Search among crystals of the Cu3Au type for a target elastic constant C44

This search covers 11 crystals of the Cu3Au type. It looks for an elastic constant C44 of 61.1 GPa, within 2.0 GPa. Each run is a PET-OMAD-S calculation in UPET for a single candidate. Known values of the mean nearest-neighbour distance from earlier calculations are listed for all candidates.

| candidate | mean nearest-neighbour distance (Å) |
|---|---|
| Zn3Sb | 2.940 |
| Mg3Sb | 3.165 |
| CuMo3 | 2.723 |
| Mg3P | 2.977 |
| Zn3Au | 2.738 |
| Cu3Au | 2.624 |
| LuAl3 | 2.938 |
| Pd3Pb | 2.856 |
| YPd3 | 2.868 |
| CaPb3 | 3.438 |
| LaPb3 | 3.468 |

Among crystals of the Cu3Au type, a larger mean nearest-neighbour distance mostly goes with a lower elastic constant C44. Earlier results show this. The search uses it as a guide.

The first candidate is YPd3. Its elastic constant C44 comes out as 70.3 GPa.

The last result is too high. A crystal with a larger mean nearest-neighbour distance is next. This is Zn3Sb, with a mean nearest-neighbour distance of 2.940 Å. It gives 1.3 GPa.

Since the value is too low, LuAl3 follows. Its mean nearest-neighbour distance of 2.938 Å is smaller. The calculation gives 60.0 GPa.

This is the crystal looked for. The search concludes.